This section finds the biaxial strain in the (001) plane at which HfH2 (I4/mmm) has a c-axis product of resistivity and mean free path of 17.8 ×10⁻¹⁶ Ω m², within 0.1 ×10⁻¹⁶ Ω m². The runs use r2SCAN in the unnamed code. Values can be obtained at -1.6, -0.8, 0, +0.8 and +1.6 %, but not in between.

The first run, at -1.6 %, gives 17.3 ×10⁻¹⁶ Ω m².
The opening run used the extreme setting at one end. Its result was too low. So the search moves inward to 0 %. This gives 18.5 ×10⁻¹⁶ Ω m².
By a linear estimate from the last two runs, the target lies at about -0.93 %. The next run is at -0.8 %, the closest setting. It gives 17.9 ×10⁻¹⁶ Ω m².
That is within the tolerance, so no further run is needed.